**Finding the pressure that gives NaCoO2 (R-3m) a target density**

I searched for the pressure that gives NaCoO2 (R-3m) a density of 5.27 g/cm³, accepting a deviation of 0.02 g/cm³. All runs used PBEsol with VASP. Calculations can only be run at the following settings: 0, 2.5, 5, 7.5 and 10 GPa.

At 0 GPa, the calculation gives 5.10 g/cm³.

Because pressure raises the density, and the current value is too low, the appropriate next step is 5 GPa. The run there gives 5.26 g/cm³. With the result inside the tolerance, the search stops at this point.